**KCl (rock salt): setting the Debye temperature by varying the share of K replaced by Rb**

The question is at which share of K replaced by Rb the Debye temperature of KCl (rock salt) reaches 205.4 K, within 3.0 K. This is answered by calculations with PBEsol in VASP. It should be kept in mind that calculations are possible at 0, 25, 50, 75 and 100 % and at no other settings.

Starting at 75 %, the result is 184.9 K.

The value is below the target. Since a single run does not show which way to go, a second one was made at 25 %, giving 214.5 K.

A straight line through the last two runs reaches the target at about 40 %. The nearest available setting is 50 %, which gives 198.7 K.

Neither 25 % nor 50 % gives a result within tolerance, although the target of 205.4 K lies between them and no setting exists in between. The nearer of the two is 50 %, at 198.7 K. Interpolating linearly, the target would be reached at about 39 %.

The table below lists every run mentioned above, in the sequence in which the runs were made.

| share replaced (%) | elastic Debye temperature (K) |
|---|---|
| 75 | 184.9 |
| 25 | 214.5 |
| 50 | 198.7 |